# Finding the pressure that gives Ba3Ti2SnO9 (Cmmm) the wanted density

At which pressure does the density of Ba3Ti2SnO9 (Cmmm) come to 6.658 g/cm³, within 0.040 g/cm³? Calculations with CHGNet 0.3.0+D3(BJ) in the chgnet package answer this. The available settings are limited to 0, 2.5, 5 and 10 GPa, and no runs are possible between or beyond them.

We start at 0 GPa, which gives 6.366 g/cm³. The value so far is too low. Since pressure raises the density, the next run moves to 5 GPa, which gives 6.560 g/cm³. Going the same way, further than before, the run at 10 GPa gives 6.741 g/cm³. No available setting meets the tolerance. The target of 6.658 g/cm³ lies between the results for the neighbouring settings 5 GPa and 10 GPa, but neither result is close enough. The nearer one is 10 GPa, at 6.741 g/cm³. A straight line between the two results reaches 6.658 g/cm³ at about 7.7 GPa.